Using PET-MAD-S 1.6 in UPET, we go through 9 crystals that contain strontium one by one, looking for a bulk modulus of 17.90 GPa within 2.00 GPa. We already have the mean nearest-neighbour distance for all candidates from earlier calculations. Here they are:

| candidate | structure | mean nearest-neighbour distance (Å) |
|---|---|---|
| BaSrVGaO6 | F-43m | 2.0783 |
| Sr2PH | P4/mmm | 2.6705 |
| Rb4SrMgZn2F12 | I4/mmm | 2.1990 |
| SrCl2 | fluorite | 3.0261 |
| SrHfBr2 | P-3m1 | 2.9615 |
| RbSrBi | Imm2 | 3.4905 |
| SrGeF6 | Fm-3m | 1.8758 |
| Sr3P2O8 | R-3m | 1.7597 |
| SrPbF4 | R-3m | 2.5215 |

Among crystals that contain strontium, a larger mean nearest-neighbour distance has mostly gone with a lower bulk modulus in earlier results. We use that to guide the choice.

We start with SrPbF4, which gives a bulk modulus of 74.30 GPa. The result is too high, so the next mean nearest-neighbour distance should be larger. SrCl2 has 3.0261 Å. It gives 38.79 GPa. From a straight line through the last two results, the target lies at a mean nearest-neighbour distance of about 3.3229 Å. The best match left is RbSrBi, with 3.4905 Å, and it gives 17.87 GPa. This is the crystal we were looking for, so the search stops here.